We sought the biaxial strain in the (001) plane at which the in-plane stress of SiO2 (C222_1) reaches -0.39 GPa, within 0.07 GPa. The in-plane stress was calculated with PET-OMat-S in UPET. Only -1, -0.5, +0.5 and +1 % are available as settings for the runs.

Starting at +0.5 %, we obtain 0.38 GPa. It is known that more stretching needs more tensile stress. The result so far was too high, so the next setting was -0.5 %. This gave -0.37 GPa. This meets the target within the tolerance. The search required two runs.